**Bulk modulus as a criterion for choosing among crystals of space group Pmn2_1 that contain oxygen**

For 8 crystals of space group Pmn2_1 that contain oxygen, the bulk modulus is not yet known. The crystal that reaches 52.89 GPa, within 4.00 GPa, is located by calculating the candidates successively with MACE-MPA-0 in MACE 0.3.16. Earlier calculations provide the volume per atom for every candidate. These values are given in the following table.

| candidate | volume per atom (Å³) |
|---|---|
| Sc2HfPbO6 | 12.7 |
| Ba2CdHgO4 | 18.3 |
| ZnBi2O6 | 14.1 |
| CdTeO4 | 15.4 |
| TiSiO4 | 9.3 |
| Ca2SeSO6 | 14.6 |
| Li2CdSiO4 | 11.6 |
| BeCdO2 | 10.7 |

The selection is guided by a trend found earlier for crystals of space group Pmn2_1 that contain oxygen: those with a larger volume per atom tend to have a lower bulk modulus.

For TiSiO4, the first candidate, the calculation yields 236.72 GPa. Since the value is too high, Ba2CdHgO4 is calculated next, its volume per atom (18.3 Å³) being larger. The result is 54.03 GPa. Since this result is within the tolerance, the crystal in question is the one looked for.